The search concerned NaNbO3 (R3m): at which biaxial strain in the (0001) plane would its density be 4.110 g/cm³, within 0.006 g/cm³? It was carried out with MACE-MPA-0 in MACE 0.3.16. No settings other than 0, +0.8, +1.6 and +2.4 % could be used for the runs.

At 0 %, the first calculation yielded 4.148 g/cm³. Because stretching a crystal usually lowers its density, and the value up to this point was too high, +0.8 % was taken as the next setting. It yielded 4.108 g/cm³. It fell within the tolerance, so the search stopped at this point.